### A crystal of required ionisation energy, sought among films that contain titanium

Among 8 films that contain titanium, one is sought whose ionisation energy lies within 0.100 eV of 7.904 eV. The ionisation energy is obtained candidate by candidate from HSEsol calculations in VASP 6.6.1. The calculations start from structures relaxed beforehand with PBE.

Earlier calculations give the band gap of every candidate, as set out in the following table.

```
candidate	crystal structure	film	band gap (eV)
Rb2TiCl6(111)	Fm-3m	5.9 Å	3.591
HfTiO4(010)	P2_1/m	7.3 Å	5.033
TiBrCl(100)	P4/nmm	11.5 Å	2.817
ZrTiO4(100)	I-4m2	7.8 Å	4.440
TiSiO4(010)	Pmn2_1	9.0 Å	4.489
CaTi2O5(010)	Pmmn	17.6 Å	4.452
TiO2(010)	Pbca	4.6 Å	4.885
TiPtSi(110)	half-Heusler	8.3 Å	0.525
```

Within films that contain titanium, earlier work shows that a higher ionisation energy is mostly found together with a larger band gap, and candidates are chosen accordingly. The first calculation, for TiO2(010), yields 9.258 eV. With the result above the target, Rb2TiCl6(111) follows, having a band gap of 3.591 eV, which is smaller. Its result is 7.761 eV. The value lies below the target, so ZrTiO4(100), whose band gap of 4.440 eV is larger, is calculated next, giving 7.935 eV. That result is within the tolerance, and this crystal is therefore the one sought.